# In search of the right strain along [110] under uniaxial stress: the volume per atom of Sc2PCl3 (P4/mmm)

Calculations with PW91, performed in SIESTA 5.4.2, are used to locate the strain along [110] under uniaxial stress at which Sc2PCl3 (P4/mmm) has a volume per atom of 23.13 Å³, within 0.03 Å³. Within this study, a crystal can be computed at -1.5, 0, +1.5 and +3 % only.

An initial run is made at 0 %, and it gives 22.93 Å³.

It is well established that stretching a crystal usually gives it more volume. As the current result was too low, the setting +3 % was the sensible next choice, and it returned 23.33 Å³.

The two latest results, joined by a straight line, suggest about +1.5 %. At +1.5 %, the closest available value, the calculation gives 23.13 Å³.

This meets the target within the tolerance, and three runs were needed in all.